**Finding the pressure that gives ZrTiO4 (P-4m2) a wanted volume per atom**

The task: find the pressure at which ZrTiO4 (P-4m2) has a volume per atom of 10.49 Å³, to within 0.02 Å³. Each run is a revTPSS calculation in VASP. Only the settings 0, 2, 4 and 8 GPa are available for runs.

The search begins at 0 GPa, which gives 10.60 Å³.
Because pressure lowers the volume per atom, a value that is too high points to 2 GPa. That run gives 10.49 Å³.
This meets the target within the tolerance, and the search ends.